We look for a crystal among 9 crystals of space group R-3m that contain chlorine whose band gap is 5.5 eV, to within 0.2 eV. Candidates are calculated one by one with rev-vdW-DF2 in VASP 6.6.1. Earlier calculations provide the formation energy for all candidates. They are collected here.

| candidate | formation energy (eV/atom) |
|---|---|
| CdMoCl6 | -0.9745 |
| TiCdCl6 | -1.4276 |
| HfCdCl6 | -1.6157 |
| Zn3CdCl8 | -1.2241 |
| PdCl2 | -0.3739 |
| FeCl2 | -0.8427 |
| MgCl2 | -2.0668 |
| SnPbCl4 | -1.1948 |
| N2ClO | 1.6319 |

In earlier results for crystals of space group R-3m that contain chlorine, the band gap was mostly smaller when the formation energy was higher. The next candidate is chosen with this in mind.

First we calculate HfCdCl6, which gives 3.7 eV. The value lies below the target. The next candidate, MgCl2, has a lower formation energy of -2.0668 eV/atom and yields 5.4 eV. The search therefore ends with this crystal.